**Worked exercise: screening crystals of space group P4/mmm that contain platinum for a given Debye temperature**

Using EAM in LAMMPS 22 Jul 2025, we calculated the Debye temperature of one candidate at a time, looking among 15 crystals of space group P4/mmm that contain platinum for a value of 283.18 K within 4.00 K.

The mean nearest-neighbour distance of each candidate was already known from earlier calculations and is listed below.

| candidate | mean nearest-neighbour distance (Å) |
|---|---|
| Ni2PdPt | 2.5961 |
| Fe2PdPt | 2.6199 |
| Fe6CoPt | 2.4549 |
| CoNi2Pt3 | 2.5948 |
| NiPt | 2.5906 |
| AlNi6Pt | 2.5379 |
| CoNiPt4 | 2.6025 |
| NiPt2W | 2.6776 |
| CuPt | 2.6164 |
| Zr2CuPt | 2.8250 |
| AlCuPt6 | 2.7065 |
| AgPt | 2.7536 |
| Co6NiPt | 2.5054 |
| FeCo2Pt | 2.5567 |
| PdPt | 2.7435 |

Earlier data on crystals of space group P4/mmm that contain platinum showed a larger mean nearest-neighbour distance mostly paired with a lower Debye temperature. The next candidate was chosen with this in mind.

1. We began with NiPt and obtained 266.96 K.
2. The last value fell short of the target, so FeCo2Pt, with its smaller mean nearest-neighbour distance of 2.5567 Å, was calculated next, giving 285.33 K.

With the value inside the tolerance around the target of 283.18 K, this crystal was the answer, found after two runs.